## TiTa3Si8 (C222): choice of strain along [010] under uniaxial stress for a target uniaxial stress

For TiTa3Si8 (C222), the strain along [010] under uniaxial stress is varied until the uniaxial stress comes within 0.800 GPa of -3.893 GPa. All runs use LAK in VASP 6.6.1. Only -2.4, -1.2, +1.2 and +2.4 % can be used as settings.

First run: 3.397 GPa at +1.2 %. The last result was too high. The choice of the next setting follows from the fact that more stretching needs more tensile stress. That setting is -2.4 %. It yields -8.744 GPa. A straight line through the last two runs reaches the target at about -1.0 %. The nearest available setting is -1.2 %. It gives -3.903 GPa. This lies close enough to the target of -3.893 GPa. The search stops after three runs.